Question: at which thickness of a hydrogen-capped film with (110) faces does the band gap of SiGe (zinc blende) reach 1.10 eV, within 0.07 eV? Answered by calculations with PBE in Quantum ESPRESSO. Restriction: the setting is limited to 4, 9.9, 15.9 and 21.8 Å.

Run 1 (15.9 Å): 0.92 eV. The result falls short of the target. To find the direction, a second run is made at 21.8 Å, giving 0.81 eV.

Going the other way, to 9.9 Å: 1.12 eV. The target is 1.10 eV, and this result is within the tolerance. Total: three runs.